Biaxial strain in the (0001) plane required for a given volume per atom of SiGe (R-3m)

Target: a volume per atom of 21.44 Å³ for SiGe (R-3m), within 0.03 Å³. Variable: biaxial strain in the (0001) plane. Method: PBEsol in GPAW. The settings at which a run can be performed are -1, -0.5, 0, +0.5 and +1 %, and no intermediate values are available.

At +1 %, the first calculation yields 21.79 Å³. So far the result is too high. It is known that stretching a crystal usually gives it more volume. The next setting is therefore +0.5 %, and it yields 21.62 Å³. Fitting a straight line to the last two results puts the target near -0.03 %. The run is made at 0 %, the nearest available setting, and gives 21.45 Å³. This meets the target of 21.44 Å³ within the tolerance, and the search is complete after three runs.